The aim is the pressure at which Pb2SeS (P4/mmm) has a density of 7.96 g/cm³ (tolerance 0.03 g/cm³). Runs were done with SevenNet-0 in SevenNet. There are no runs outside 0, 1, 2, 3 and 4 GPa, so intermediate settings cannot be checked.

Starting at 0 GPa gives 7.63 g/cm³. Current result: too low. Pressure raises the density, so the correction points one way, and 1 GPa is the next run. It gives 7.79 g/cm³. Fitting a line through the last two results puts the target near 2.1 GPa. I ran the nearest setting, 2 GPa: 7.94 g/cm³. Within tolerance. The answer is 2 GPa, with 7.94 g/cm³ (three runs in total).

Each run mentioned above is listed below, in the order it was performed.

```
pressure (GPa)  density (g/cm³)
0                          7.63
1                          7.79
2                          7.94
```